To determine at which pressure the mean nearest-neighbour distance of ZrHfTi2Si4 (Pmmm) comes to 2.622 Å (within 0.003 Å), we performed a series of r2SCAN calculations with VASP 6.6.1. Runs can be carried out only at 0, 5, 10 and 20 GPa, with no intermediate settings.

The first run, at 0 GPa, gives 2.632 Å. With the current value too high, the choice of the next setting follows from the fact that pressure usually brings the atoms closer together. Accordingly, 5 GPa is calculated next and yields 2.622 Å. This value is within the tolerance, so the search ends after two runs.